Target: a volume per atom of 14.302 Å³ for KAlSiO4 (P6_3), within 0.030 Å³. Variable: biaxial strain in the (11-20) plane. Method: PBEsol in VASP. Runs can be made only at -3, -2, -1 and 0 %. Settings in between cannot be run.

A first calculation at 0 % yields 14.495 Å³. Because stretching a crystal usually gives it more volume and the current value is too high, the next setting to try is -1 %. This yields 14.289 Å³.

That meets the tolerance, and the search stops after two runs. By interpolation, the value would be exactly 14.302 Å³ at about -0.94 %.